This section determines, by GLLB-SC calculations in GPAW, the biaxial strain in the (0001) plane that brings the minimum direct gap of NaLiTaNbO6 (R3) to 5.36 eV within 0.01 eV. Crystal structures were relaxed beforehand with PBE. Runs can be performed at 0, +1.2, +2.4 and +3.6 %, and at no other setting.

The first run, at 0 %, gives 5.64 eV. An extreme setting was used first and gave a value above the target. The search is thus confined to the settings on the opposite side, of which +2.4 % is taken next. It yields 5.46 eV. Assuming a straight line through the last two results, the target lies near +3.7 %. The run is made at the closest available setting, +3.6 %, and gives 5.36 eV. The deviation from 5.36 eV is within the tolerance. The search is complete after three runs.

A complete record of the runs, in the order carried out, is given below.

| strain (%) | minimum direct gap (eV) |
|---|---|
| 0 | 5.64 |
| 2.4 | 5.46 |
| 3.6 | 5.36 |